This search looks for the pressure at which the density of Cu4I3Cl (Cm) equals 5.721 g/cm³, with a tolerance of 0.010 g/cm³. The calculations are done with PBEsol in VASP 6.6.1. The accessible settings are limited to 0, 0.5, 1 and 2 GPa.

A first calculation at 0.5 GPa yields 5.779 g/cm³.

So far the result is too high. It is known that pressure raises the density. The search therefore moves to 0 GPa, which gives 5.721 g/cm³. This meets the tolerance. The search is complete.